The aim was to find the biaxial strain in the (10-10) plane at which the minimum direct gap of BaZnCO3F2 (P6_3/m) reached 5.04 eV, within 0.01 eV. Calculations with PBEsol in VASP were used. Runs were possible only at -3, -1.5, 0, +1.5 and +3 %.

A first calculation at +1.5 % returned 4.93 eV. One run below the target left the direction open, so the next was made at +3 %. It gave 4.86 eV. The last two results, joined by a straight line, pointed to about −0.9 %. The nearest setting was −1.5 %, which gave 5.04 eV. That met the target of 5.04 eV within the tolerance, which closed the search.